Search over thickness of a film with (001) faces for a target mean nearest-neighbour distance of WSi2 (I4/mmm)

Using VASP with PBEsol, I looked for the thickness of a film with (001) faces at which the mean nearest-neighbour distance of WSi2 (I4/mmm) came to 2.5649 Å, allowing a deviation of 0.0030 Å. I was limited to runs at 3.9, 7.8, 11.7 and 15.6 Å, so no intermediate settings were tried.

At 3.9 Å, the first result was 2.5151 Å. The result from the first run, made at an end setting, was too low. Because no setting existed past that end, the search could only continue in one direction, and 7.8 Å gave 2.5470 Å. Right direction, not far enough. The next run, further along at 11.7 Å, gave 2.5574 Å. The result had moved toward the target without reaching it, so I pushed on to 15.6 Å and got 2.5667 Å. Since that was close enough to 2.5649 Å, no further runs were needed.